### Finding a crystal with a chosen minimum direct gap among crystals that contain molybdenum

We search 12 crystals that contain molybdenum for a minimum direct gap of 1.65 eV, within 0.03 eV. Each candidate needs its own calculation. These use GLLB-SC in GPAW 26.7.0. Structure relaxation was done separately, with PBE+D3(BJ). The mean atomic mass is already known for each candidate. The table lists it.

```
candidate	structure	mean atomic mass (u)
MoS2	R3m	53.4
MoTeSe	P-3m1	100.8
WMoTe4	C2/m	131.7
WMoTeS3	P3m1	83.9
MoTeSe	R3m	100.8
Mo4TeSe6S	Pm	84.8
W3MoS8	Cm	75.3
Mo3Se5S	Cm	79.4
Mo2SeS3	Pmn2_1	61.2
Mo2SeS3	P3m1	61.2
Mo2SeS3	Cm	61.2
WMoSeS3	Pm	75.8
```

Among crystals that contain molybdenum, a higher mean atomic mass mostly goes with a smaller minimum direct gap. This is known from earlier results. It guides the choice of candidates.

1. We begin with WMoTeS3, which gives 1.46 eV.
2. This is too low. So we pick a crystal with a lower mean atomic mass: Mo2SeS3 (Pmn2_1), with 61.2 u. It gives 1.66 eV.

The value agrees with 1.65 eV within the tolerance. So this crystal is the one we wanted.